At what pressure does the mean nearest-neighbour distance of NbAl3 (I4/mmm) reach 2.683 Å, to within 0.002 Å? This is answered with a series of PET-OMAD-S calculations in UPET. No intermediate settings are available, as runs are limited to 0, 1.5, 3 and 6 GPa.

The search begins with a run at 0 GPa. The result is 2.703 Å. At this point the result is too high. It is known that pressure usually brings the atoms closer together, so the search moves to 1.5 GPa, obtaining 2.692 Å. Drawing a straight line through the two most recent points suggests about 2.7 GPa. The closest setting that can be used is 3 GPa, yielding 2.682 Å. As this falls within the tolerance, the search is complete after three runs.